One candidate at a time, PBEsol calculations in the unnamed code are used to find which of 12 crystals of space group Pmc2_1 that contain oxygen reaches a minimum direct gap of 1.530 eV, to within 0.100 eV.

For reference, the formation energy of each candidate, known from previous calculations, is tabulated here.

```
candidate  formation energy (eV/atom)
HfWO5                          −2.494
TiWO5                          −2.395
MgZnO2                         −2.068
CaAlNO                         −2.057
SrSc2TiO6                      −3.225
AlCdNO                         −1.320
TiSiO4                         −2.925
WSnO5                          −1.700
ZrTiO4                         −3.177
ZrSiO4                         −3.041
HfTiO4                         −3.201
SrTaNO2                        −2.496
```

The selection was guided by earlier results for crystals of space group Pmc2_1 that contain oxygen, according to which those with a higher formation energy mostly have a smaller minimum direct gap.

Starting with MgZnO2, a minimum direct gap of 2.029 eV is obtained.

This is too high, so a crystal with a higher formation energy is taken next: WSnO5, with −1.700 eV/atom. It gives 1.654 eV.

To bring the value down, AlCdNO is calculated (formation energy −1.320 eV/atom, higher): 1.477 eV.

This result meets the target of 1.530 eV, so the crystal sought has been found, after three runs.